Which biaxial strain in the (0001) plane gives RbPb2PBr2 (P-6m2) the wanted mean nearest-neighbour distance

The question here is which biaxial strain in the (0001) plane brings the mean nearest-neighbour distance of RbPb2PBr2 (P-6m2) to 3.255 Å, within 0.003 Å. I ran RPBE in SIESTA to find it. The available runs cover -2, -1, 0, +1 and +2 % and nothing in between.

The first run, at -2 %, gives 3.228 Å. At this point the value was too low, and it is known that stretching a crystal usually moves its atoms apart. Following that, I tried -1 %, which gave 3.240 Å. A linear estimate gives about +0.2 %. The nearest available setting is 0 %, and there the value is 3.253 Å. This result meets the target within the tolerance, and three runs were enough.